At which pressure does the volume per atom of HfO2 (fluorite) reach 10.583 Å³, within 0.020 Å³? This is answered by calculations with MS2 in GPAW. The possible settings for a run are limited to 0, 4, 8 and 12 GPa, so the answer has to be found among these values.

We begin at 0 GPa, which yields 10.718 Å³. The value so far is too high. Since pressure lowers the volume per atom, the next run moves to 8 GPa, which gives 10.430 Å³. A linear estimate from the last two points puts the target near 3.7 GPa, so the run is made at 4 GPa, the closest setting available, and gives 10.569 Å³. The result lies close enough to the target of 10.583 Å³, and the search stops after three runs.